# A target band gap among crystals of three elements

We ask which of 15 crystals of three elements has a band gap of 2.061 eV, within 0.100 eV. We compute the band gap for one candidate at a time with HSE03 in VASP 6.6.1. The crystal structures were relaxed beforehand with PBE.

We list the candidates together with their known mean atomic masses.

| candidate | structure | mean atomic mass (u) |
|---|---|---|
| AlIn3Sb4 | P3m1 | 107.31 |
| AlB5N6 | P31m | 13.76 |
| NaCrSe2 | C2/m | 58.23 |
| AlIn2N3 | I-4m2 | 49.77 |
| CuAg3Cl4 | P-43m | 66.12 |
| GeSnO3 | Amm2 | 47.87 |
| Al3As2N | P3m1 | 40.80 |
| Na4SeS | Amm2 | 33.83 |
| ScCuTe2 | P3m1 | 90.93 |
| NbCuO3 | C2/m | 40.89 |
| Ti3SnO8 | R-3 | 32.53 |
| La4S3N2 | Pnnm | 75.54 |
| ScAl3N4 | Pm-3m | 22.74 |
| AlIn3As4 | P3m1 | 83.89 |
| HgCdTe2 | R3m | 142.05 |

The choice of candidates follows a trend in earlier results for crystals of three elements. There, a higher mean atomic mass mostly comes with a smaller band gap.

We compute AlIn2N3 first and obtain 1.219 eV. This falls short of the target. The next candidate has a lower mean atomic mass. We choose Ti3SnO8, with 32.53 u, which yields 2.761 eV. Fitting a straight line to the last two results gives a mean atomic mass of about 40.36 u. Of the candidates left, Al3As2N lies closest with 40.80 u. The calculation returns 0.000 eV. We draw a straight line through the last two results. It places the target near a mean atomic mass of 34.63 u. The nearest remaining candidate, Na4SeS at 33.83 u, gives 2.090 eV. This lies within the tolerance, so this crystal is the one looked for.